This search goes through 8 crystals of three elements one at a time, calculating the band gap with LDA (VWN) in FLEUR MaX-R8.1, until one reaches 0.171 eV within 0.020 eV. All structures were relaxed with HSE06+D3 before these calculations.

Known values of the mean atomic mass for the candidates are as follows.

```
candidate  structure  mean atomic mass (u)
ZrSeS           P2/m                  67.4
SnSeS           P3m1                  76.6
Zr2SeS3        P-3m1                  59.6
GaBN2          P-6m2                  27.1
Bi2TeSe2        R-3m                 140.7
Bi4As2Se3      P-3m1                 135.9
Bi2Te2Se        R-3m                 150.4
Zr2Se3S        P-3m1                  75.2
```

The choice is guided by earlier results for crystals of three elements: in these, a higher mean atomic mass usually comes with a smaller band gap.

First up is GaBN2: its band gap comes out at 1.463 eV. Too high. A higher mean atomic mass should help, so Bi2Te2Se (150.4 u) comes next, giving 0.165 eV. That identifies the crystal sought, and no further candidates are needed.